Finding the number of layers that gives GaS (P6_3/mmc) the wanted ionisation energy

This search looks for the number of layers that gives GaS (P6_3/mmc) an ionisation energy of 6.20 eV, within 0.03 eV. All runs use PBEsol+D3 in SIESTA. The crystal structures had been relaxed with PBE+D3(BJ) before these calculations. Only a fixed set of settings is available for runs, namely 1, 2, 3 and 4 layers.

We start at 4 layers and get 5.68 eV. With the first run at one end of the range and its value too low, the remaining choices all lie on one side. Running 3 layers gives 5.75 eV. Going further in the same direction, the run at 1 layer gives 6.22 eV. This is close enough to the target of 6.20 eV, which ends the search after three runs.